Calculations with r2SCAN+D3(BJ) in GPAW 26.7.0 were used to determine the biaxial strain in the (0001) plane at which WMoSeS3 (P3m1) attains a band gap of 1.018 eV, within 0.020 eV. Within this study, runs can be made at -1.2, 0, +1.2 and +2.4 % and at no other setting.

The first run, at 0 %, gives 0.969 eV.

Being too low, the result alone does not indicate the way to go, so we tried +2.4 % next and obtained 0.558 eV.

On the other side, at −1.2 %, the next calculation gives 1.013 eV, the previous step having gone the wrong way.

This lies within the tolerance, and the search for 1.018 eV ended after three runs.